The aim is to find the share of In replaced by Al that gives In2O3 (R-3c) a mean nearest-neighbour distance of 2.17 Å, to within 0.01 Å. Runs with RPBE in GPAW settle the question. Runs are available only at the following settings: 0, 25, 50, 75 and 100 %.

The first run, at 50 %, gives 1.97 Å. The value is below the target, and a single run cannot tell the direction. A second run at 25 % gives 2.04 Å. That moved in the right direction, though not far enough. The next run, at 0 %, gives 2.17 Å. This is close enough to 2.17 Å, so no further runs are needed.

Here is the full list of runs, kept in the order in which they were made.

| share replaced (%) | mean nearest-neighbour distance (Å) |
|---|---|
| 50 | 1.97 |
| 25 | 2.04 |
| 0 | 2.17 |